At which pressure does the density of ZnS (zinc blende) reach 4.20 g/cm³, within 0.02 g/cm³? Calculations with Stillinger-Weber in LAMMPS answer this. Calculations can be done at 0, 2.5, 5, 7.5 and 10 GPa and at no other setting.

The search begins at 0 GPa, with a result of 4.10 g/cm³. It is known that pressure raises the density. With the current value too low, the search continues at 2.5 GPa, which yields 4.21 g/cm³. This agrees with 4.20 g/cm³ to within the tolerance, and the search is complete.